**Candidates from crystals that contain platinum for a required Fermi velocity**

Search over 8 crystals that contain platinum for a Fermi velocity of 6.3 ×10⁵ m/s, to within 0.1 ×10⁵ m/s. Calculations: r2SCAN+D3(BJ)-ATM in the unnamed code, one crystal at a time. From previous calculations, the mean nearest-neighbour distance of each candidate is as follows.

```
candidate  structure  mean nearest-neighbour distance (Å)
Au2Pt           Immm                               2.8398
MgNbPt2       P4/mmm                               2.7689
PtRh2           Immm                               2.7007
PdPt          P4/mmm                               2.7628
PtTeSe          P3m1                               2.6055
MgTaPt2       P4/mmm                               2.7762
PdPt2         I4/mmm                               2.7629
PtRu2           Immm                               2.6373
```

Earlier results for crystals that contain platinum show that those with a larger mean nearest-neighbour distance mostly have a higher Fermi velocity. Used this to choose the next candidate.

For PdPt2, taken first, the calculated Fermi velocity is 3.5 ×10⁵ m/s. The value is too low, so the next pick has a larger mean nearest-neighbour distance. Au2Pt, with 2.8398 Å, gives 8.5 ×10⁵ m/s. Going to a smaller mean nearest-neighbour distance because the value is too high: MgNbPt2, mean nearest-neighbour distance 2.7689 Å, result 6.3 ×10⁵ m/s. This crystal meets the target of 6.3 ×10⁵ m/s. Search ended after three runs.